The task is to identify which of 12 crystals of space group P-3m1 that contain gallium has a shear modulus of 41.52 GPa, within 3.00 GPa. The shear modulus is calculated with PET-OMAD-S in UPET, one candidate at a time. Earlier calculations provide the formation energy for every candidate, as given in the following table.

```
candidate,formation energy (eV/atom)
GaIn2S3,-0.45
GaIn2N3,0.09
Y4AlGaN6,-1.38
YGa2N3,-0.63
Sc2GaN3,-1.44
LiGaS2,-0.93
GaIn2Te3,-0.27
La2ScGa9,-0.48
BaGa2Au3,-0.47
Y2GaN3,-1.24
Ga3Cu2,-0.06
AlGa2Bi3,0.13
```

Since earlier results for crystals of space group P-3m1 that contain gallium show a lower shear modulus mostly where the formation energy is higher, the candidates are chosen with this in view.

The first candidate is YGa2N3, with a calculated shear modulus of 76.85 GPa.

This is too high, so a crystal with a higher formation energy is taken next. The choice is Ga3Cu2, with a formation energy of -0.06 eV/atom, and it gives 10.74 GPa.

A linear estimate from the last two results places the target near a formation energy of -0.33 eV/atom. The nearest remaining candidate is GaIn2Te3, with -0.27 eV/atom, which yields 18.69 GPa.

This is too low, so a crystal with a lower formation energy is taken next. The choice is La2ScGa9, with a formation energy of -0.48 eV/atom, and it gives 42.54 GPa.

It is thus the crystal that was sought, and the search ends here.